We determine the biaxial strain in the (010) plane at which Sn2SbS2I3 (Cmcm) has a band gap of 0.635 eV. The tolerance is 0.004 eV. Calculations use rev-vdW-DF2 as implemented in Quantum ESPRESSO. Calculations are available only at 0, +1, +2 and +3 %.

The first run, at 0 %, gives 0.647 eV. A value that is too high results from the first, extreme setting. Only the settings on one side stay in play. +2 % follows and gives 0.566 eV.

The values at 0 % and +2 % lie on either side of the target. A run at +1 % in between yields 0.637 eV. With this result inside the tolerance, the search stops. An interpolation between the runs places exactly 0.635 eV near +1.03 %.